## Locating the strain along [001] under uniaxial stress that sets the density of ZrCo2Si2 (I4/mmm)

The aim was to find the strain along [001] under uniaxial stress that brings the density of ZrCo2Si2 (I4/mmm) to 6.652 g/cm³, within 0.007 g/cm³. The calculations used PBEsol in VASP 6.6.1. Calculations are available only at -1.5, 0, +1.5 and +3 %.

A first calculation at 0 % yielded 6.698 g/cm³.

So far the result is too high. It is known that stretching a crystal usually lowers its density. The search therefore moves to +1.5 %. There the value is 6.653 g/cm³. This lies within the tolerance of the target value. No further runs are needed.